Which biaxial strain in the (0001) plane gives VMnB2O6 (R-3) a strain normal to the plane of -1.23 %, within 0.10 %? Calculations with PBE in the unnamed plane-wave code settle this. The workflow accepts only -1.6, -0.8, +0.8 and +1.6 % as settings, so the answer has to come from this list.

Our first run uses +0.8 % and returns -0.63 %. The current value is too high. Physics tells us that a crystal that is stretched in a plane usually gets thinner across it. On that basis we pick +1.6 % next and get -1.21 %. This meets the target of -1.23 % within the tolerance, which ends the search after two runs.